The question for SiC (zinc blende) is this: at which share of C replaced by Ge does its lattice parameter a come to 5.22 Å, within 0.06 Å? Calculations with TM in VASP will tell us. The calculations, however, can be carried out only at 0, 25, 75 and 100 %, so any answer has to come from among these settings.

Our first run is made at 100 % and returns 5.52 Å. A value that is too high at an end of the range tells us which way to go, since settings exist on one side only. The next step is 75 %, and this run gives 5.22 Å. With 5.22 Å at 75 %, the target of 5.22 Å is reached, and the search ends after two runs.